# Finding a crystal with a set mean nearest-neighbour distance among crystals that contain copper

I search 12 crystals that contain copper for a mean nearest-neighbour distance of 2.78 Å ± 0.03 Å, calculating one candidate after another with CHGNet 0.3.0 in the chgnet package.

Below, I list the known mean atomic mass of every candidate.

```
candidate  structure  mean atomic mass (u)
Cu4O3       I4_1/amd                  43.2
Al3Cu2         P-3m1                  41.6
Sr4MnCuO6       C2/m                  47.1
Cu2Ir      CdI2 type                 106.4
In2CuSnO6      P-6m2                  50.8
CuInS2         I-42d                  60.6
CaCu5         P6/mmm                  59.6
ZnCu3S4        P-43m                  48.0
BaCu2As2      I4/mmm                  82.9
NiCu2         I4/mmm                  61.9
GaCuO2          R-3m                  41.3
SrCu2Sb2      P4/nmm                  91.6
```

Among crystals that contain copper, a higher mean atomic mass has mostly gone with a larger mean nearest-neighbour distance in earlier results. This guides which candidate I try next. I start with Sr4MnCuO6, which gives 2.14 Å. Too low. I pick BaCu2As2, with a higher mean atomic mass of 82.9 u, and get 2.68 Å. Drawing a straight line through the last two points, I expect the target at a mean atomic mass of roughly 89.5 u. I pick SrCu2Sb2 (91.6 u) and get 2.79 Å. This is the crystal I was looking for, so the search ends here.